This entry tracks a search over pressure for CaC2 (I4/mmm). The target is a static permittivity of 8.88 within 0.06, and each run uses PBEsol in VASP. We can run at 0, 2, 4, 6 and 8 GPa, with nothing in between.

The search starts at 0 GPa, which gives 10.00. With the starting run at the edge of the range and its value too high, all remaining candidates lie on one side. Result for 4 GPa: 9.23. Drawing a straight line through the two latest results puts the target at about 5.8 GPa, so 6 GPa is used as the nearest available setting. Result: 9.03. A straight line through the last two runs reaches the target near 7.5 GPa. The nearest available setting is 8 GPa, which gives 8.89. This meets the tolerance. Search finished.